**Mg2Zn3CdO6 (P3m1): biaxial strain in the (11-20) plane needed for a given volume per atom**

Goal: find the biaxial strain in the (11-20) plane at which the volume per atom of Mg2Zn3CdO6 (P3m1) reaches 10.28 Å³, within 0.03 Å³. Calculated with PET-OMat-S in UPET 0.3.1. The available settings are -2.4, -1.2, 0, +1.2 and +2.4 %. Nothing in between can be run.

Started at 0 %. Result: 10.57 Å³. −1.2 % is next, because stretching a crystal usually gives it more volume and the value so far is too high. It gives 10.42 Å³. A line through the last two points hits the target near −2.3 %. Closest option is −2.4 %. Got 10.28 Å³. That is within the tolerance. We stop here.